Which of these 8 crystals that contain bismuth has a band gap of 3.274 eV, within 0.100 eV? We calculate the band gap for one candidate at a time, using PBEsol in VASP. Before these calculations, the crystal structures had been relaxed with a different method, PBE. The mean atomic mass is already known for every candidate. Here it is:

```
candidate	mean atomic mass (u)
Au2BiSbSe4 (Cc)	130
InGeBiTe4 (I-4m2)	130
Mn3Ni3BiP2 (P-6)	68
RuBiO3 (R3m)	72
NaZr2BiO6 (C2/m)	51
B3BiO6 (C2)	34
SrCuBiO3 (Cmcm)	68
SnBiSbSe4 (I-4m2)	109
```

We can use a trend seen in earlier results for crystals that contain bismuth. Those with a higher mean atomic mass mostly have a smaller band gap, which tells us where to look.

First we calculate Mn3Ni3BiP2 and get a band gap of 0.000 eV.

We are below the target, which points to a lower mean atomic mass. The next candidate is B3BiO6, with a mean atomic mass of 34 u, and it gives 3.872 eV.

To bring the value down, we go to a crystal with a higher mean atomic mass: NaZr2BiO6, at 51 u. This gives 3.224 eV.

That is the crystal we wanted. The search ends here.